Which of the crystals of space group P3m1 meets a target elastic constant C11?

Using SIESTA at the RPBE level, we calculate the elastic constant C11 of 10 crystals of space group P3m1 one at a time until a value of 112.1 GPa, within 6.0 GPa, is found.

Earlier calculations provide the volume per atom for every candidate, as summarised in the following table.

```
candidate,volume per atom (Å³)
CdGeN2,14.8
ZnCd2Te2S,32.2
AlGaInP3,23.4
BeCdSeS,22.2
Al2PN,15.6
MgCd3Se2S2,28.1
MgGeN2,12.9
B2PN,9.0
In2AsP,29.1
CdHgSeS,30.1
```

The choice of candidates is guided by the observation, from earlier results for crystals of space group P3m1, that a larger volume per atom tends to coincide with a lower elastic constant C11. The first candidate, CdHgSeS, gives an elastic constant C11 of 60.9 GPa. The result is below the target, so MgCd3Se2S2, with a smaller volume per atom of 28.1 Å³, is calculated next and gives 68.4 GPa. A linear estimate from the last two results suggests that the target corresponds to a volume per atom near 16.4 Å³. The nearest remaining candidate is Al2PN, with 15.6 Å³, which yields 172.1 GPa. A straight line through the last two results places the target at a volume per atom of about 22.8 Å³. Of the remaining candidates, AlGaInP3 (23.4 Å³) comes closest and gives 126.1 GPa. On the basis of the results obtained and the rule guiding the search, the sought crystal is expected to have a volume per atom between 23.4 Å³ and 28.1 Å³. None of the remaining untested candidates falls within this interval, and the search therefore ends without a match after four runs. The closest result was obtained for AlGaInP3, at 126.1 GPa.